Calculations with rSCAN in GPAW are used to determine the strain along [11-20] under uniaxial stress at which the minimum direct gap of SnSe2 (CdI2 type) comes to 1.016 eV, within a tolerance of 0.008 eV. Before these calculations, the crystal structures had been relaxed with a different method, namely PBE+D3(BJ). The calculations, however, can only be carried out at 0, +0.5, +1 and +1.5 %, and at no other settings.

Starting at 0 %, we obtain 1.180 eV. With the first setting at the end of the range giving a value that is too high, there is only one direction left in which to look. The search therefore continues with +0.5 %, which yields 1.127 eV. The linear estimate based on the two most recent runs is about +1.55 %. Since +1.5 % is the nearest setting available, we calculate there and find 1.018 eV. The result is close enough to the target value of 1.016 eV to fall within the tolerance, and the search is complete after three runs.